Picking one of the crystals with the half-Heusler structure by its Fermi velocity

Among 12 crystals with the half-Heusler structure, we looked for one with a Fermi velocity of 1.7 ×10⁵ m/s, within 0.3 ×10⁵ m/s. The Fermi velocity was calculated with AM05 in VASP, candidate by candidate. We started from earlier results. The table gives the volume per atom for each candidate.

<table>
<tr><th>candidate</th><th>volume per atom (Å³)</th></tr>
<tr><td>FeNiSb</td><td>15.88</td></tr>
<tr><td>NbNiSi</td><td>14.77</td></tr>
<tr><td>PtReSb</td><td>19.28</td></tr>
<tr><td>VNiSi</td><td>13.23</td></tr>
<tr><td>MgAgSb</td><td>22.62</td></tr>
<tr><td>TiNiSb</td><td>16.83</td></tr>
<tr><td>NiMoSi</td><td>14.07</td></tr>
<tr><td>MgAuSb</td><td>22.35</td></tr>
<tr><td>MnPtSb</td><td>19.23</td></tr>
<tr><td>MnNiSb</td><td>16.36</td></tr>
<tr><td>LiMgSn</td><td>21.65</td></tr>
<tr><td>LiMgSb</td><td>21.04</td></tr>
</table>

We relied on a trend seen in crystals with the half-Heusler structure. Where the volume per atom was larger, the Fermi velocity was mostly higher too. The next candidate was picked on that basis. The search began with TiNiSb, which gave 2.3 ×10⁵ m/s. The result was above the target. We chose FeNiSb, whose volume per atom was smaller at 15.88 Å³. It gave 1.7 ×10⁵ m/s. This crystal met the target of 1.7 ×10⁵ m/s. The search ended.